Matching the change in volume per atom to a target across cadmium-doped crystals

Among 13 cadmium-doped crystals, which reaches a change in volume per atom of 2.5 % to within 0.2 %? VASP calculations with LDA, one candidate at a time, will tell.

The candidates and their distances to the site's neighbours, as obtained in earlier calculations:

```
candidate	crystal structure	defect	mean distance to neighbours (Å)
AlCuO2	R-3m	Cd-doped, cell of 28 atoms	2.1178
YScAlN3	P3m1	Cd-doped, cell of 24 atoms	2.3729
LiAlO2	R-3m	Cd-doped, cell of 64 atoms	2.2700
ScAlO3	R3c	Cd-doped, cell of 40 atoms	2.1666
NaNbO3	R3c	Cd-doped, cell of 40 atoms	2.4197
Ag3Bi	Cu3Au type	Cd-doped, cell of 32 atoms	2.9063
Al2SbAs	R3m	Cd-doped, cell of 28 atoms	2.6515
Al2AsP	P3m1	Cd-doped, cell of 36 atoms	2.5552
Al4CuPt	I422	Cd-doped, cell of 24 atoms	3.0013
GaIn5P6	Pm	Cd-doped, cell of 24 atoms	2.4965
Al2GaP3	P3m1	Cd-doped, cell of 24 atoms	2.4836
AlCu6Ir	R-3m	Cd-doped, cell of 32 atoms	2.5520
AlN	wurtzite	Cd-doped, cell of 36 atoms	2.1460
```

Guide for the choice: in earlier results for cadmium-doped crystals, the change in volume per atom was mostly smaller where the distance to the site's neighbours was larger. Starting with Cd-doped Al2SbAs, the change in volume per atom comes out at 0.6 %. Below the target. Next is Cd-doped YScAlN3, whose distance to the site's neighbours is smaller at 2.3729 Å, with a result of −1.1 %. The result for Cd-doped YScAlN3 moved away from the target, against the rule of thumb, so the distance to the site's neighbours is not all that matters. Since that is too low, Cd-doped AlCuO2, with a smaller distance to the site's neighbours of 2.1178 Å, is next. Result: 2.7 %. The crystal fits the target 2.5 %. The search is finished.